Among 8 crystals of space group P-3m1, we look for a crystal whose Debye temperature equals 466 K within 10 K. Each candidate is calculated in turn with PBEsol in the unnamed plane-wave code.

Earlier calculations report the volume per atom of all candidates, and the table below summarises these values.

| candidate | volume per atom (Å³) |
|---|---|
| CaMg2Sb2 | 27.760 |
| Zr2WN3 | 11.089 |
| TiCrSb2 | 20.236 |
| Zr3Mo3C2N4 | 11.359 |
| Ti3Mo3P4C2 | 13.007 |
| Ce2GdO3 | 14.604 |
| Cd3SeS2 | 20.510 |
| NbAl2Ru3 | 13.977 |

Earlier results for crystals of space group P-3m1 show that those with a larger volume per atom mostly have a lower Debye temperature, and this trend guides the choice among the candidates.

We start with Ce2GdO3, whose Debye temperature comes out at 425 K. Since the result is too low, the next candidate has a smaller volume per atom. For Ti3Mo3P4C2 (13.007 Å³), we obtain 635 K. The last two results place the target at a volume per atom of about 14.292 Å³ on a straight line. Nearest among the remaining crystals is NbAl2Ru3 (13.977 Å³), which gave 496 K. Search terminated without result. From the results so far and the search rule, the sought crystal should have a volume per atom between 13.977 Å³ and 14.604 Å³. None of the untried candidates falls in this interval. Closest value obtained: 496 K, for NbAl2Ru3.